The question is which volume per atom gives BN (zinc blende) a pressure of -1.6 GPa, within 3.0 GPa. It is answered by calculations with BLYP, carried out in VASP. Calculations are available only at the following settings: 5.94, 5.959, 6.183, 6.294 and 6.304 Å³.

The first setting tried is 6.294 Å³, and the value there is -12.8 GPa. As the result to date is too low, and because a smaller volume means a higher pressure, the search moves to 6.183 Å³. This gives -7.1 GPa.

Continuing in the same direction, the next run is made at 5.959 Å³, and gives 6.0 GPa. Neither 5.959 Å³ nor 6.183 Å³, which are neighbouring settings, gives a result within the tolerance, although the target of -1.6 GPa lies between their values. The better of the pair is 6.183 Å³, giving -7.1 GPa. Interpolating linearly, the target would be met at about 6.089 Å³.